**LaYCo4P4 (C2/m): setting the volume per atom by biaxial strain in the (001) plane**

The question is which biaxial strain in the (001) plane brings the volume per atom of LaYCo4P4 (C2/m) to 14.958 Å³, within 0.040 Å³. Calculations with PBE in GPAW answer it. The set of possible settings is limited to -2, -1, 0, +1 and +2 %.

The first run, at 0 %, gives 14.708 Å³. So far the result is too low. Since stretching a crystal usually gives it more volume, the next setting is +1 %. It gave 14.934 Å³. The value falls inside the tolerance. The search took two runs in all.